At which strain along [100] under uniaxial stress does the mean nearest-neighbour distance of Sn3Pb4Te7 (C2/m) reach 3.2304 Å, within 0.0006 Å? Calculations with PBE in VASP 6.6.1 answer this. We can run at 0, +1, +2 and +3 %. No other settings are possible.

A run at +1 % comes first. It gives 3.2382 Å.

The current value is too high. The next setting follows from physics, because stretching a crystal usually moves its atoms apart. We choose 0 %. It yields 3.2300 Å.

The tolerance is met, so the search ends. It took two runs in total.